## Identifying a crystal of suitable formation energy among crystals that contain barium

The search covers 14 crystals that contain barium and seeks a formation energy of -2.220 eV/atom, within 0.100 eV/atom. The formation energy of each candidate is calculated separately with r2SCAN in the unnamed plane-wave code. The following table gives the known mean atomic mass of every candidate.

\begin{tabular}{lr}
\hline
candidate & mean atomic mass (u) \\
\hline
BaLiLaTeO6 (F-43m) & 50.7 \\
Ba2SrCaLi4Bi4 (C2/m) & 105.5 \\
Ba4MgCdSn2 (R-3m) & 115.4 \\
Ba2HfRuO6 (P4/mmm) & 65.0 \\
BaSc2SnO6 (R32) & 44.2 \\
Ba2ScTaO6 (Fm-3m) & 59.7 \\
Ba10Al10InSb (Pmm2) & 85.4 \\
BaAl2AuGe (I4mm) & 92.2 \\
BaSrHf2O6 (Pmm2) & 67.8 \\
BaS (CsCl type) & 84.7 \\
Ba2TaAsO6 (Fm-3m) & 62.7 \\
BaNa2SiTe4 (I-42m) & 90.2 \\
BaTa2Al2Pb3O12 (I4mm) & 68.3 \\
Ba3SrCaO5 (Cm) & 62.0 \\
\hline
\end{tabular}

Among crystals that contain barium, a higher mean atomic mass mostly goes with a higher formation energy, according to earlier results. The search makes use of this.

1. For BaNa2SiTe4, the first candidate, the calculation gives -1.034 eV/atom.
2. Because the result is too high, BaTa2Al2Pb3O12 is calculated next. Its mean atomic mass of 68.3 u is lower, and it yields -2.635 eV/atom.
3. This result is too low, so the next candidate has a higher mean atomic mass: BaS, with 84.7 u. It gives -2.259 eV/atom.

With this result the search for a crystal matching -2.220 eV/atom is complete.